## Finding the biaxial strain in the (001) plane that gives CsK3Cl4 (Pm-3m) a wanted strain normal to the plane

For CsK3Cl4 (Pm-3m), we look for the biaxial strain in the (001) plane that brings the strain normal to the plane to 0.46 %, within 0.08 %. Each setting is calculated with CHGNet 0.3.0, using the chgnet package. The calculations are limited to -1.6, -0.8, +0.8 and +1.6 %, and no other settings are possible.

Starting at +1.6 %, the value comes out as -0.75 %. The value so far is too low. Since a crystal that is stretched in a plane usually gets thinner across it, the next setting should lie on the side that corrects this, so the next run uses -0.8 %. It gives 0.44 %. Since this lies within the tolerance, the setting is accepted and the search ends.